**A crystal with a given density among crystals of two elements**

Among 12 crystals of two elements, one with a density of 2.1 g/cm³ (tolerance 0.4 g/cm³) is sought. Each candidate is calculated in turn with PBE in ABINIT. Each candidate's mean atomic mass is known beforehand and given below.

<table>
<tr><th>candidate</th><th>structure</th><th>mean atomic mass (u)</th></tr>
<tr><td>CO2</td><td>Fd-3m</td><td>14.7</td></tr>
<tr><td>LiAu</td><td>CsCl type</td><td>102.0</td></tr>
<tr><td>TiO2</td><td>P3_121</td><td>26.6</td></tr>
<tr><td>AlSb</td><td>P4/mmm</td><td>74.4</td></tr>
<tr><td>LiPd3</td><td>Cu3Au type</td><td>81.5</td></tr>
<tr><td>HfO2</td><td>P4_2/nmc</td><td>70.2</td></tr>
<tr><td>Al2S3</td><td>R-3c</td><td>30.0</td></tr>
<tr><td>Ge3N4</td><td>Fd-3m</td><td>39.1</td></tr>
<tr><td>NiW3</td><td>Cu3Au type</td><td>152.6</td></tr>
<tr><td>ScN</td><td>zinc blende</td><td>29.5</td></tr>
<tr><td>AlCo</td><td>CsCl type</td><td>43.0</td></tr>
<tr><td>BaBr2</td><td>P-62m</td><td>99.0</td></tr>
</table>

Among crystals of two elements, a higher mean atomic mass has mostly gone with a higher density in earlier results, and the choice follows this. NiW3 comes first and yields 17.0 g/cm³. To come down, the search turns to a lower mean atomic mass: CO2 (mean atomic mass 14.7 u) yields 2.3 g/cm³. This is the crystal sought. The search took two runs.